## Pressure and the volume per atom of Al4In2BiAs4P (P3m1)

The goal is the pressure at which Al4In2BiAs4P (P3m1) has a volume per atom of 24.7 Å³, to within 0.1 Å³. Runs use SevenNet-l3i5 in SevenNet. The calculations can be run at 0, 1.5, 3, 4.5 and 6 GPa and at no other settings.

The search begins at 0 GPa, with a result of 26.6 Å³. The current result is too high, and pressure lowers the volume per atom. The search therefore moves to 1.5 GPa and obtains 25.9 Å³. A straight line through the last two runs reaches the target at about 4.1 GPa. The nearest available setting is 4.5 GPa, which gives 24.7 Å³. The result lies within the tolerance, and the search ends after three runs.